Finding the pressure that gives Li2La2Ti3O10 (I4/mmm) a chosen minimum direct gap

Using PBE in SIESTA, we look for the pressure at which Li2La2Ti3O10 (I4/mmm) has a minimum direct gap of 2.22 eV, give or take 0.01 eV. The geometries used here come from an earlier relaxation with PBEsol. Calculations are available only at the following settings: 0, 4, 8, 12 and 16 GPa.

We start at 0 GPa and obtain 2.27 eV. The first run used the setting at one end of the available range, and its result was too high. That leaves only the settings on one side, so the workflow moves on to 8 GPa, which gives 2.15 eV. The linear estimate from the last two runs is about 3.3 GPa, so the next run is at 4 GPa, the nearest available setting. It gives 2.22 eV. With that, the target is reached within the tolerance and the workflow stops.